**A crystal with the wanted minimum direct gap among crystals of space group Cm**

We look for a crystal among 15 crystals of space group Cm with a minimum direct gap of 4.403 eV, to within 0.100 eV. Each run covers one candidate, with r2SCAN in the unnamed code.

For each candidate, the formation energy from earlier calculations is listed below.

| candidate | formation energy (eV/atom) |
|---|---|
| ScAlIn2N4 | -0.8690 |
| La3LuO6 | -3.6782 |
| MgHgS2 | -0.9413 |
| AlGa7N8 | -0.7744 |
| CaCu2SiSeS3 | -0.9683 |
| LaScTa2O8 | -3.4134 |
| MgZn3Se4 | -0.9870 |
| MgZn5S6 | -1.1000 |
| MgCd4Te4S | -0.7003 |
| CaMg2ZnCd2S6 | -1.3302 |
| AlIn7N8 | -0.2586 |
| Na3Y3Se5S | -2.0294 |
| Zn2CdTe2Se | -0.6267 |
| Al2GaIn3N6 | -0.5832 |
| InAlN2 | -0.7801 |

Among crystals of space group Cm, a higher formation energy has mostly gone with a smaller minimum direct gap in earlier results, and the choice follows this. Run 1, Na3Y3Se5S: 2.773 eV. Below target. The next candidate, LaScTa2O8, has a lower formation energy of -3.4134 eV/atom and gives 4.248 eV. A linear estimate from the last two results places the target near a formation energy of -3.5588 eV/atom. The closest remaining candidate is La3LuO6, at -3.6782 eV/atom, which gives 4.333 eV. This is the crystal that was looked for, and the search ends.